# Choosing a crystal with a set minimum direct gap from a group of films that contain selenium

The task was to find which of 12 films that contain selenium had a minimum direct gap of 0.41 eV, within 0.05 eV. The minimum direct gap was calculated with PBEsol in the unnamed plane-wave code for one candidate at a time. The following table gives the mean nearest-neighbour distance of the candidates, which had been calculated earlier.

```
candidate           crystal structure                     film  mean nearest-neighbour distance (Å)
Ge3SnTe2Se2(010)                   Cm                    8.2 Å                                2.652
Pb2TeSe(001)                     C2/m                   21.8 Å                                3.026
CdHg2Se2S(100)                 Cmc2_1                   12.8 Å                                2.558
Zn4CdTeSe4(11-20)                 R3m                    8.2 Å                                2.443
Li3AlGa2Se3S3(010)                 Cm                    5.5 Å                                2.350
Sn3TeSe3S2(110)                     –   8 Å, Te at the surface                                2.592
Cu2SiSe3(010)                      Cc                   17.4 Å                                2.308
Pb3Se2S(010)                     Immm                   12.1 Å                                2.825
Cd2SeS(100)                    P4/nmm                    8.0 Å                                2.556
Zn5TeSe4(100)                   I-4m2                    8.1 Å                                2.416
GeSnSeS(11-20)                    R3m                    4.0 Å                                2.514
Sr2SeO3(100)                        –  10 Å, Se at the surface                                1.954
```

Since earlier results for films that contain selenium mostly paired a larger mean nearest-neighbour distance with a smaller minimum direct gap, this was used to decide which candidate to try.

I started with GeSnSeS(11-20), which gave 1.46 eV. To bring the value down, a candidate with a larger mean nearest-neighbour distance was needed. The choice was Pb2TeSe(001), at 3.026 Å, and its result was 0.42 eV. This matched the target of 0.41 eV, and the search was stopped.